For GaAlAs2 (P-4m2), we look for the pressure at which the density comes to 4.452 g/cm³ within 0.009 g/cm³. All runs use PET-OMat-S and are done in UPET. Runs can be done at 0, 1, 2 and 3 GPa, but not at any setting in between or beyond.

Our starting point is 1 GPa, which gives 4.390 g/cm³. So far the value is too low. Since pressure raises the density, the next setting to try is 3 GPa, which gives 4.513 g/cm³. From a straight line through the two latest results, the target should be reached at about 2.0 GPa. Running at 2 GPa, the nearest option, gives 4.453 g/cm³. That meets the target of 4.452 g/cm³. The search is complete after three runs.